The question was which of 10 carbon-doped crystals that contain germanium has a maximum gap near the Fermi level of 0.258 eV, within 0.050 eV. We calculated the maximum gap near the Fermi level for one candidate at a time with PBE in VASP. Earlier calculations had given the distance to the site's neighbours for every candidate, as shown in the following table.

| candidate | crystal structure | defect | mean distance to neighbours (Å) |
|---|---|---|---|
| Si4GeSnN8 | Pm | C-doped, cell of 28 atoms | 1.845 |
| Mg2SiGeN4 | Pc | C-doped, cell of 32 atoms | 2.019 |
| Ge2SiN4 | I-42d | C-doped, cell of 28 atoms | 1.889 |
| SiGe | zinc blende | C-doped, cell of 32 atoms | 2.099 |
| Si2GeN4 | Cc | C-doped, cell of 28 atoms | 1.862 |
| Ge3N4 | I-43d | C-doped, cell of 28 atoms | 1.917 |
| GeSn2N4 | Pm | C-doped, cell of 28 atoms | 2.075 |
| Si3Ge3N8 | R-3m | C-doped, cell of 28 atoms | 1.957 |
| Si7Ge3 | Imm2 | C-doped, cell of 30 atoms | 2.007 |
| Zr3Ge3N8 | R3 | C-doped, cell of 28 atoms | 2.046 |

Earlier results had shown that, for carbon-doped crystals that contain germanium, the distance to the site's neighbours and maximum gap near the Fermi level mostly move in opposite directions, a larger distance to the site's neighbours going with a smaller maximum gap near the Fermi level. This informed the choice.

First calculated was C-doped Si4GeSnN8, with a maximum gap near the Fermi level of 1.346 eV.

Since the result was too high, we chose C-doped Si7Ge3, with a larger distance to the site's neighbours (2.007 Å). Its result was 0.507 eV.

Joining the last two results by a straight line gave a distance to the site's neighbours of about 2.055 Å. We took C-doped Zr3Ge3N8, the nearest remaining candidate at 2.046 Å, and got 0.694 eV.

C-doped Zr3Ge3N8 did not follow the rule of thumb: its result lay further from the target. The distance to the site's neighbours was not all that mattered, so we kept going. Since the result was too high, we chose C-doped SiGe, with a larger distance to the site's neighbours (2.099 Å). Its result was 0.264 eV.

That matched the target of 0.258 eV, and no further crystals were checked.